At which share of Se replaced by Br does the density of states near the Fermi level of Pt2Se3S (P3m1) reach 0.288 states/eV per atom, within 0.010 states/eV per atom? Calculations with r2SCAN+rVV10 in VASP answer this. Runs are possible at 0, 3.7, 8.33 and 16.67 % and at no other setting.

The first run, at 16.67 %, gives 0.334 states/eV per atom. Next comes 3.7 %, which gives 0.263 states/eV per atom. It is chosen because the first run, made at the extreme setting, gave a value that was too high, so only settings on the opposite side are left to try.

The linear estimate from the last two runs is about 8.3 %. The closest setting we can use is 8.33 %, and there the result is 0.289 states/eV per atom. This is within the tolerance of the target, so the search ends here.

To close, the runs are gathered in one table, kept in the order in which they were made.

| share replaced (%) | DOS within 0.4 eV of the Fermi level (states/eV per atom) |
|---|---|
| 16.67 | 0.334 |
| 3.7 | 0.263 |
| 8.33 | 0.289 |